Among 8 films with (10-10) faces that contain phosphorus, we look for a surface energy of 0.784 J/m², with a tolerance of 0.010 J/m². The surface energy is calculated with r2SCAN in the unnamed code, one crystal after another.

The mean nearest-neighbour distance of each candidate is known from previous calculations and is given in the table.

| candidate | crystal structure | film | mean nearest-neighbour distance (Å) |
|---|---|---|---|
| In6SbAs3P2(10-10) | P31m | 19.3 Å | 2.5962 |
| GaP(10-10) | wurtzite | 10.0 Å | 2.3121 |
| Al3In3SbAs3P2(10-10) | P31m | 6.2 Å | 2.4393 |
| AlP(10-10) | wurtzite | 6.7 Å | 2.2972 |
| In6SbAs2P3(10-10) | P31m | 19.5 Å | 2.5841 |
| InP(10-10) | wurtzite | 10.7 Å | 2.5131 |
| Ga2InP3(10-10) | P6_3mc | 6.8 Å | 2.3537 |
| In6PN5(10-10) | P31m | 10.9 Å | 2.1506 |

In earlier results for films with (10-10) faces that contain phosphorus, a larger mean nearest-neighbour distance usually came with a lower surface energy. The search makes use of this. The first candidate is In6SbAs2P3(10-10), and its surface energy comes out as 0.520 J/m². Since the value is too low, we move to Al3In3SbAs3P2(10-10), which has a smaller mean nearest-neighbour distance (2.4393 Å). The result is 0.668 J/m². A straight line through the last two results puts the target at a mean nearest-neighbour distance of about 2.3258 Å. Of the crystals left, GaP(10-10) comes nearest, at 2.3121 Å, and gives 0.782 J/m². The search ends here, since this crystal is the one sought.